We have 10 crystals of two elements and want one whose maximum zone-centre phonon frequency without LO shift is 398 cm⁻¹, give or take 20 cm⁻¹. The maximum zone-centre phonon frequency without LO shift is calculated with CP2K 2026.2 at the PBEsol level, one crystal at a time.

We can make use of the mean atomic mass, which is known for every candidate and given in this table.

| candidate | mean atomic mass (u) |
|---|---|
| MnAl (P4/mmm) | 40.96 |
| NbP (I4_1md) | 61.94 |
| SnO2 (P4_2/mnm) | 50.24 |
| TaS (NiAs type) | 106.50 |
| NbRh3 (Cu3Au type) | 100.41 |
| In2Ge (antifluorite) | 100.76 |
| TaAl (WC type) | 103.97 |
| SiO2 (rutile) | 20.03 |
| PdSn2 (fluorite) | 114.61 |
| AuSn (NiAs type) | 157.84 |

We can use earlier results for crystals of two elements here: those with a higher mean atomic mass mostly have a lower maximum zone-centre phonon frequency without LO shift, so this guides the choice. The search starts with PdSn2, for which we obtain 135 cm⁻¹. Too low. Following the rule of thumb, we move to a lower mean atomic mass and try NbP (61.94 u), which gives 391 cm⁻¹. That falls within the tolerance, so the search among the crystals is complete.